Among 13 films that contain nickel, I searched for one whose maximum atomic spin moment equals 2.2 μB to within 0.1 μB, using PBEsol calculations in SIESTA, one candidate at a time.

Earlier calculations provide the density of states near the Fermi level for each candidate, as listed in the following table.

| candidate | crystal structure | film | DOS within 0.2 eV of the Fermi level (states/eV per atom) |
|---|---|---|---|
| CoNi6Cu(111) | – | 8 Å, Co at the surface | 1.37 |
| CoNi4(100) | C2/m | 10.6 Å | 1.39 |
| FeNi3Pt(100) | – | 7 Å, Pt at the surface | 1.34 |
| Co2Ni2CuPt(001) | – | 10 Å, Cu at the surface | 1.14 |
| NiCu(110) | P4/nmm | 5.3 Å | 1.32 |
| InNi3(10-10) | P6_3/mmc | 4.6 Å | 1.35 |
| Ni2CuPd(001) | – | 9 Å, Cu at the surface | 1.49 |
| FeNiCu(11-20) | P3m1 | 5.0 Å | 0.89 |
| VNi2S2(10-11) | – | 8 Å, V at the surface | 0.85 |
| MnFe2Ni3(110) | Pmmm | 8.1 Å | 0.90 |
| Ni4Pd(001) | C2/m | 10.6 Å | 1.75 |
| CoNi(001) | Pmmn | 4.3 Å | 1.62 |
| Fe3NiSi2(010) | Amm2 | 7.8 Å | 0.69 |

To choose among the candidates, I relied on earlier results for films that contain nickel: in these, the maximum atomic spin moment is mostly smaller where the density of states near the Fermi level is higher.

Starting with InNi3(10-10), I obtain 0.4 μB. Because this is too low, I picked VNi2S2(10-11) next, with a lower density of states near the Fermi level (0.85 states/eV per atom). The calculation yields 2.0 μB. Since the result falls short of the target, the next candidate has a lower density of states near the Fermi level. I took Fe3NiSi2(010) (0.69 states/eV per atom) and obtained 2.2 μB. This crystal is therefore the one I was looking for.